The aim is to find the pressure that gives Fe2CoO4 (spinel) a mean nearest-neighbour distance of 1.8487 Å, to within 0.0030 Å. We run calculations with PBEsol in GPAW 26.7.0 to find it. The runs are limited to 0, 5, 10 and 20 GPa.

We start at 0 GPa. The result is 1.9027 Å. It is known that pressure usually brings the atoms closer together. The current value is too high, so the next setting was 10 GPa. This run gave 1.8741 Å.

From the last two runs, a straight line puts the target near 18.9 GPa. We use 20 GPa, which is nearest. This gives 1.8504 Å. This is within the tolerance of the target, so the search ends.